Objective: a volume per atom of 15.964 Å³ ± 0.200 Å³ for LiBr (rock salt), reached by adjusting the pressure. Method: PET-OMAD-S, run in UPET. No settings other than 0, 5, 10 and 15 GPa can be run.

Run 1 at 0 GPa: 19.801 Å³. The result so far is too high, and pressure lowers the volume per atom. On that basis the search continues with 5 GPa, which returns 17.427 Å³. The last two runs, joined by a straight line, point to roughly 8.1 GPa. Run at 10 GPa: 15.978 Å³. The search ends here, since the result is close enough to the target. Total: three runs.

For reference, the following table gives every run made so far, in chronological order.

| pressure (GPa) | volume per atom (Å³) |
|---|---|
| 0 | 19.801 |
| 5 | 17.427 |
| 10 | 15.978 |